Goal: which of 8 sheets that contain lead has an electron affinity of 3.11 eV, within 0.05 eV? Electron affinity calculated one candidate at a time, with PBEsol in GPAW.

The table lists the mean nearest-neighbour distance for each candidate. These values come from earlier calculations.

| candidate | mean nearest-neighbour distance (Å) |
|---|---|
| Pb2SeS | 2.726 |
| Pb8SeS7 | 2.674 |
| Pb4S3O | 2.569 |
| PbSb2Te4 | 3.056 |
| PbIF | 2.801 |
| Pb4TeSe3 | 2.829 |
| CdPbO2 | 2.219 |
| Mg2PbBr6 | 2.709 |

For sheets that contain lead, a larger mean nearest-neighbour distance mostly goes with a larger electron affinity. That is from earlier results. We use it to pick the next candidate. Run 1 is PbIF. Its electron affinity comes out at 4.26 eV. Too high. Next comes CdPbO2, whose mean nearest-neighbour distance is smaller at 2.219 Å. Its result is 2.42 eV. This is below the target, so a crystal with a larger mean nearest-neighbour distance is next: Pb4S3O, with 2.569 Å. It gives 3.10 eV. That matches the target of 3.11 eV. This is the crystal we looked for.